Which of the 14 crystals that contain nitrogen has a mean nearest-neighbour distance within 0.0100 Å of 2.0194 Å? I calculated the candidates in turn with PBEsol, using VASP. Each candidate's mean atomic mass, which was available beforehand, is given below.

| candidate | mean atomic mass (u) |
|---|---|
| ZrHfTiN3 (P2/m) | 59.9 |
| AlGa2N3 (C2/c) | 34.7 |
| BaPd2SbN (P4mm) | 97.2 |
| Fe3N2 (I4/mmm) | 39.1 |
| Al2BAsN4 (Pm) | 24.5 |
| Ti2SiCN2 (P3m1) | 27.3 |
| W3Mo2N5 (Amm2) | 81.3 |
| HfTi3N2 (Amm2) | 58.4 |
| Hf2SeN2 (P-3m1) | 92.8 |
| Al2GaAs2N (P3m1) | 47.9 |
| Mn3AgN (P-4m2) | 57.3 |
| ScAl5N6 (C2/m) | 22.0 |
| Sc4Al3N7 (R-3m) | 25.6 |
| YAlN2 (R-3m) | 36.0 |

Among crystals that contain nitrogen, a higher mean atomic mass has generally gone together with a larger mean nearest-neighbour distance in earlier results. The selection here is guided accordingly.

The calculation for YAlN2, the first candidate, gives 2.2005 Å.

That is too high, so the next candidate should have a lower mean atomic mass: ScAl5N6, at 22.0 u. It gave 2.0064 Å.

A linear estimate from the last two points places the target near a mean atomic mass of 22.9 u. The closest remaining candidate is Al2BAsN4, at 24.5 u, which yielded 1.7553 Å.

The result for Al2BAsN4 moved away from the target, against the rule of thumb, so the mean atomic mass is evidently not all that counts. Since the result is below the target, I chose a crystal with a higher mean atomic mass, namely AlGa2N3 (34.7 u), which gave 2.0598 Å.

The value is too high. Moving to a lower mean atomic mass, the next candidate was Ti2SiCN2, with 27.3 u, and it gave 2.0200 Å.

This crystal is therefore the one that was sought.